For GaN (zinc blende), the isotropic strain giving a band gap of 1.98 eV (within 0.03 eV) is determined by a series of r2SCAN runs in the unnamed code. No settings other than 0, +0.5, +1, +1.5, +2, +2.5 and +3 % were considered in the runs.

At +1.5 %, the first run yields 1.87 eV. With the value too low and only one run available, the direction is unknown. A second run is therefore made at +0.5 %, giving 2.07 eV.

A straight line through the last two runs reaches the target at about +0.95 %. The nearest available setting, +1 %, gives 1.97 eV. The target is thus met within the tolerance after three runs.